Calculations with r2SCAN, run in the unnamed code, are used here to find the biaxial strain in the (110) plane that brings the density of Ca2Ni2O5 (P4/mmm) to 4.439 g/cm³ within 0.020 g/cm³. Not every setting is open to calculation. Runs can be carried out at 0, +1.2, +2.4 and +3.6 % only.

At 0 %, the starting point, the result is 4.643 g/cm³. The result so far is too high, and physics points the way: stretching a crystal usually lowers its density. Moving accordingly to +1.2 % gives 4.564 g/cm³. A linear estimate puts the target at about +3.1 %. With +3.6 % as the closest available setting, the calculation returns 4.410 g/cm³. The target lies between the results at +1.2 % and +3.6 %, so the next run is at +2.4 %, between the two. It gives 4.486 g/cm³. Neither +2.4 % nor +3.6 % lands within the tolerance, although these neighbouring settings give results on either side of 4.439 g/cm³. The nearer one is +3.6 %, with 4.410 g/cm³. Interpolating in a straight line, the target would be reached at about +3.1 %.